Which of the 12 crystals of space group Pmmm has a transverse speed of sound of 2.834 km/s, within 0.030 km/s? We calculate the transverse speed of sound of one candidate after another with PET-OMat-S in UPET.

For reference, the table lists the mean nearest-neighbour distance of each candidate, taken from earlier calculations.

```
candidate	mean nearest-neighbour distance (Å)
FeCoPdRh	2.6392
HfTaGa4	2.6480
Nb2GaRh	2.7559
FeCo2Ni	2.4866
Fe2CoCu	2.4784
CsSnIBrCl	3.1645
HfNbGa4	2.6473
Zn2NiCu	2.5549
FeCoPd2	2.6682
Mn2FeNi5	2.5029
Ta2Ni3Ru3	2.6416
Hf3VO8	2.1423
```

For crystals of space group Pmmm, earlier results indicate that the mean nearest-neighbour distance and the transverse speed of sound mostly move in opposite directions, with a larger mean nearest-neighbour distance going with a lower transverse speed of sound. We let this guide the search.

Beginning with Zn2NiCu, we find a transverse speed of sound of 2.209 km/s. That is too low, so the next candidate should have a smaller mean nearest-neighbour distance: Hf3VO8, with 2.1423 Å, which gives 3.379 km/s. The result is too high, so we pick FeCo2Ni, which has a larger mean nearest-neighbour distance of 2.4866 Å. Its calculation gives 2.853 km/s. We have therefore found the crystal in question and can stop here.